The pressure at which LaBO3 (Pnma) attains a chosen band gap

Here the question is at which pressure the band gap of LaBO3 (Pnma) comes to 4.94 eV (within 0.01 eV). Calculations with PBEsol+D3(BJ) in SIESTA 5.4.2 provide the answer. We used structures that had previously been relaxed with PBEsol. Runs are available at 0, 1.5, 3 and 6 GPa and at no other settings.

At 0 GPa, the starting point, the result is 4.76 eV. Because the first run was already at a limit of the range and came out too low, the remaining choices all fall on one side. 3 GPa was next in line and produced 4.88 eV. The result moved toward the target without reaching it, so the next run goes further, to 6 GPa. It yields 4.94 eV. This meets the target of 4.94 eV within the tolerance, which concludes the search.